Which of 12 crystals of space group R3m has a transverse speed of sound of 1.94 km/s, to within 0.10 km/s? The transverse speed of sound is obtained candidate by candidate from PBEsol calculations in the unnamed code.

The table below lists the candidates together with their known mean atomic mass.

| candidate | mean atomic mass (u) |
|---|---|
| Zn5Cd2Te6S | 96.4 |
| In5SbAsP3 | 86.4 |
| Sn4Se7S | 88.3 |
| Cd2SbCl | 95.5 |
| Al5SbAsP3 | 42.5 |
| Si3Ge11 | 63.1 |
| GaAlAs2 | 61.6 |
| Li3TaSe3S | 58.8 |
| ZnSiN2 | 30.4 |
| MgInAsSe | 73.3 |
| Al5Sb3P2 | 56.2 |
| Ti2SiN | 34.5 |

The choice of candidates rests on a trend seen in earlier results for crystals of space group R3m, where a higher mean atomic mass mostly comes with a lower transverse speed of sound.

Ti2SiN is taken first and gives 5.11 km/s. Since the result is too high, Cd2SbCl is chosen next for its higher mean atomic mass (95.5 u). Its calculation yields 0.85 km/s. Joining the two latest results by a straight line gives a mean atomic mass of roughly 79.9 u for the target. Among those left, In5SbAsP3 (86.4 u) is nearest, and its result is 2.26 km/s. The last two results, taken on a straight line, point to a mean atomic mass of about 88.5 u. The closest remaining crystal, Sn4Se7S with 88.3 u, gives 1.97 km/s. With its result inside the tolerance, this crystal is the one sought, and no further candidates are examined.